The search covers 15 crystals of space group C2/m. Sought: a density of 4.15 g/cm³ within 0.20 g/cm³, calculated with PBE in VASP, one candidate per run.

Each candidate's mean atomic mass is already available:

```
candidate  mean atomic mass (u)
MgReP3                     60.7
Ti2TeS                     63.8
LiHF2                      11.5
SiB5                       13.7
La2O3                      65.2
TaH4                       37.0
TiO3                       24.0
TiO                        31.9
Cs                        132.9
Ti2C5                      22.3
Zr2B3                      43.0
ZrH5                       16.0
Ta2Al5                     71.0
Li2AlO                     14.2
Hf2TaN4                    84.9
```

Guide for the search: in crystals of space group C2/m, earlier results pair a higher mean atomic mass mostly with a higher density.

1. First run on MgReP3: 6.26 g/cm³.
2. Since the value is above the target, TiO follows, with its lower mean atomic mass of 31.9 u. It gives 4.88 g/cm³.
3. Straight-line estimate: mean atomic mass 16.7 u. Next: ZrH5, at 16.0 u. Result 4.22 g/cm³.

This crystal meets the target within tolerance, found after three runs. End of search.